This section looks for the biaxial strain in the (010) plane at which the volume per atom of YTlSeO (Pmm2) is 29.52 Å³, within 0.04 Å³. All runs use PBE in GPAW 26.7.0. Calculations can be carried out only at the following settings: -0.8, 0, +0.8 and +1.6 %.

The first run, at +1.6 %, gives 30.04 Å³. Physically, stretching a crystal usually gives it more volume. The value so far being too high, the next run uses 0 % and produces 29.54 Å³. With 29.54 Å³, the run at 0 % meets the target. In total, two runs were made.